For CaO (rock salt), the question is which strain along [110] under uniaxial stress brings the transverse strain to 0.3 % within 0.1 %. Calculations with TM in VASP 6.6.1 were used to find out. The calculations were limited to the settings -2.4, -1.2, +1.2 and +2.4 %. Any answer therefore refers to one of these values rather than to a point in between.

At -2.4 %, the first calculation gives 0.6 %. It is known that a crystal that is stretched in one direction usually shrinks across it. As the result up to this point was too high, this pointed towards -1.2 %, which gave 0.3 %. This lies close enough to the target of 0.3 %, and the search was therefore stopped after two runs.